The density of crystals of three elements: a search for a given value

This search aimed to find, among 10 crystals of three elements, one whose density came within 0.20 g/cm³ of 5.62 g/cm³. Each candidate was calculated in turn with PBE using VASP. The following table lists the known mean atomic mass of each candidate.

| candidate | mean atomic mass (u) |
|---|---|
| Zn4SiN (P4/mmm) | 50.6 |
| In3SbAs2 (P2/m) | 102.7 |
| Na3LaN2 (P-4m2) | 39.3 |
| Be3CuTe (Pm-3m) | 43.6 |
| LiBC3 (cubic perovskite) | 10.8 |
| Ti2SeS (R-3m) | 51.7 |
| B4As3N (Pmm2) | 35.3 |
| Mg3BiSb (P4mm) | 80.7 |
| NbCd3Rh (Pm-3m) | 106.6 |
| ScSiC3 (P6/mmm) | 21.8 |

Earlier results for crystals of three elements showed that those with a higher mean atomic mass mostly had a higher density, and this guided the choice of candidates. Starting with B4As3N, the density was found to be 4.96 g/cm³. To bring the value up, the search moved to a higher mean atomic mass: Zn4SiN, with 50.6 u, gave 5.63 g/cm³. It was thus the crystal the search had aimed at, and no further candidates were examined.